### Determination of the pressure at which LaLuAl2O6 (P-3m1) attains a specified minimum direct gap

Calculations with LDA, carried out in VASP, were used to determine the pressure at which the minimum direct gap of LaLuAl2O6 (P-3m1) equals 4.111 eV within 0.020 eV. Before the present calculations, each structure was relaxed with HSE06. Results exist for the settings 0, 5, 10, 15 and 20 GPa only. Intermediate settings were not computed.

Starting at 0 GPa, the value obtained is 3.641 eV. A value that is too low at the outermost setting leaves only one direction open. This was the outcome of the first run, and the search continued with 10 GPa, which gave 3.916 eV. On a straight line through the last two results, the target lies at approximately 17.1 GPa. At 15 GPa, the closest available setting, the value is 4.031 eV. A straight line through the last two runs reaches the target at about 18.5 GPa. The nearest available setting is 20 GPa, which gives 4.107 eV. This is within the tolerance, and the search ends here.